**Adjusting the share of Te replaced by S to obtain a target formation energy for AgInTe2 (I-42d)**

Calculations with r2SCAN in GPAW were used to establish the share of Te replaced by S at which AgInTe2 (I-42d) attained a formation energy of −0.5225 eV/atom, with a tolerance of 0.0100 eV/atom. The grid of settings comprised 0, 25, 50, 75 and 100 % only.

The initial setting was 25 %, giving −0.4156 eV/atom. A second run was needed to determine the direction, because the value was too high. At 50 % it gave −0.4555 eV/atom. A linear estimate from the last two runs placed the target near 92 %, so the next run was made at 100 %, the closest available setting. It gave −0.5925 eV/atom. The straight line through the previous two runs crossed the target at about 74 %. At 75 %, the setting nearest to this, the value was −0.5205 eV/atom. The value was within the tolerance, and the search was complete after four runs.